Matching a target band gap within a set of crystals of space group Pna2_1

Which of 11 crystals of space group Pna2_1 has a band gap of 0.94 eV, within 0.10 eV? To answer this, we run r2SCAN calculations in the unnamed plane-wave code, one candidate at a time.

From earlier calculations, I already know the volume per atom of every candidate:

```
candidate	volume per atom (Å³)
ZnP2	19.659
InAgS2	24.652
NaInS2	26.959
CdSiN2	11.851
TiZnO3	9.985
ZnHgSe2	25.868
LiGaO2	10.723
Al2O3	8.980
CdP2	23.387
ZnSnN2	13.467
ZnGeN2	11.346
```

The choice follows a trend from earlier results. In crystals of space group Pna2_1, the band gap is mostly smaller when the volume per atom is larger. The first candidate is ZnP2, and its band gap is 1.66 eV. This is above the target, so we pick a crystal with a larger volume per atom next: InAgS2, with a volume per atom of 24.652 Å³. It gives 0.97 eV. The search stops here, after two runs, because this crystal meets the target closely enough.